# Finding the pressure that gives Al4Sb2AsP (Pm) a target volume per atom

Which pressure brings the volume per atom of Al4Sb2AsP (Pm) to 23.61 Å³, within 0.09 Å³? The answer is sought with CHGNet 0.3.0 in the chgnet package. Calculations are available only at the following settings: 0, 1.5, 3 and 4.5 GPa.

A first calculation at 1.5 GPa yields 24.78 Å³.

So far the result is too high. It is known that pressure lowers the volume per atom. The search therefore continues with 4.5 GPa and obtains 23.64 Å³. This lies within the tolerance of the target, so the search ends after two runs.